In this section, 12 crystals that contain copper were searched for one with a Fermi velocity of 6.9 ×10⁵ m/s to within 0.2 ×10⁵ m/s. The runs were made one after another with PBE in CP2K 2026.2. Values of the volume per atom, known for each candidate from earlier work, are given in the table below.

| candidate | structure | volume per atom (Å³) |
|---|---|---|
| AlNiCu | I4mm | 12.18 |
| Al2CuRu | P4/mmm | 13.49 |
| CuAuPtSn | F-43m | 17.22 |
| TiCoCuPt | Pmmm | 13.29 |
| ZnCuO2 | P4/mmm | 9.96 |
| LaCu2Si | R-3m | 19.02 |
| MgCuSb | half-Heusler | 21.01 |
| CuSnTeSe | R3m | 24.11 |
| CuBiO2 | P4mm | 15.28 |
| Ti2CuAg | P4mm | 15.88 |
| TiTaCuRu | F-43m | 15.21 |
| AlInCu2 | P2/m | 16.42 |

Among crystals that contain copper, a larger volume per atom had mostly gone with a higher Fermi velocity in earlier results. The choice of candidates followed this trend.

The first crystal calculated was LaCu2Si. Its Fermi velocity came out at 4.9 ×10⁵ m/s. The result fell short of the target, and a candidate with a larger volume per atom was chosen, CuSnTeSe at 24.11 Å³. This gave 6.8 ×10⁵ m/s. This crystal matched the target, and the search was complete after two runs.